How to find the biaxial strain in the (001) plane that gives LaS (rock salt) a wanted c-axis product of resistivity and mean free path

Using r2SCAN in the unnamed code, we calculate the c-axis product of resistivity and mean free path of LaS (rock salt) at several settings of the biaxial strain in the (001) plane, looking for the one that gives 11.493 ×10⁻¹⁶ Ω m² within 0.050 ×10⁻¹⁶ Ω m². Runs are available at -2, -1, +1 and +2 % and at no other settings.

To begin, we try +2 %. The result is 10.924 ×10⁻¹⁶ Ω m². The value from the first run, made at the end of the range, is too low. The remaining settings all lie on one side, so +1 % comes next. It yields 11.045 ×10⁻¹⁶ Ω m². Drawing a straight line through the last two results, we expect the target near -2.7 %. We run at -2 %, the closest setting we can use, and get 11.875 ×10⁻¹⁶ Ω m². A linear estimate from the last two runs points to about -0.6 %. The nearest setting available is -1 %, and there the result is 11.469 ×10⁻¹⁶ Ω m². That is within the tolerance, and no further runs are needed.